### Share of B replaced by Ge as a route to a target distance to the site's neighbours in B4AsN3 (Pmm2)

Task: find the share of B replaced by Ge that gives B4AsN3 (Pmm2) a distance to the site's neighbours of 2.287 Å, within 0.030 Å. The answer comes from PBEsol calculations done in Quantum ESPRESSO 7.5. Only 0, 6.25, 12.5 and 25 % are possible as settings for the runs.

Starting at 12.5 %, the calculation gives 1.967 Å.

That is too low. One run does not show which way to go, so a second run is made at 25 %. It gives 2.304 Å.

That lies within the tolerance around the target of 2.287 Å. The search stops here.